## Screening crystals of space group P-6m2 that contain chlorine for a given minimum optical phonon frequency

The aim is to find, among 8 crystals of space group P-6m2 that contain chlorine, one with a minimum optical phonon frequency of 48 cm⁻¹, within 2 cm⁻¹. Candidates are calculated one after the other with MACE-MPA-0 in MACE 0.3.16.

Earlier calculations give the bulk modulus of each candidate:

```
candidate   bulk modulus (GPa)
Na3BrCl2                 20.30
Cs3ICl2                  12.37
Mn2PCl                   47.02
Mg2PCl                   52.57
CsBa2AsCl2               19.42
Tl3BrCl2                 18.85
K3ICl2                   16.59
Tl3ICl2                  18.06
```

Previous results on crystals of space group P-6m2 that contain chlorine indicate that the minimum optical phonon frequency is mostly higher when the bulk modulus is higher. This trend directs the search.

For Tl3BrCl2, the first candidate, the minimum optical phonon frequency is 20 cm⁻¹.

The value is too low. The candidate Na3BrCl2 has a higher bulk modulus, 20.30 GPa, and its result is 49 cm⁻¹.

This matches 48 cm⁻¹ within the tolerance. The search ends here.